Finding the biaxial strain in the (001) plane that gives Cs2AuF4 (I4/mmm) a chosen volume per atom

Using PET-MAD-S 1.6 in UPET 0.3.1, we search for the biaxial strain in the (001) plane at which the volume per atom of Cs2AuF4 (I4/mmm) comes to 22.619 Å³, allowing a deviation of 0.060 Å³. The setting must come from the list -1.2, 0, +1.2 and +2.4 %, as these are the only values at which a run is possible.

The first run, at -1.2 %, gives 21.524 Å³.

The value so far is too low. Since stretching a crystal usually gives it more volume, the next run moves to +1.2 %, which gives 22.277 Å³.

A linear estimate from the last two runs places the target near +2.3 %. We run at +2.4 %, the closest available setting, and obtain 22.646 Å³.

The result is close enough to the target of 22.619 Å³, so no further run is needed.

For reference, the next table gathers all of these runs in the sequence in which they were performed.

| strain (%) | volume per atom (Å³) |
|---|---|
| -1.2 | 21.524 |
| 1.2 | 22.277 |
| 2.4 | 22.646 |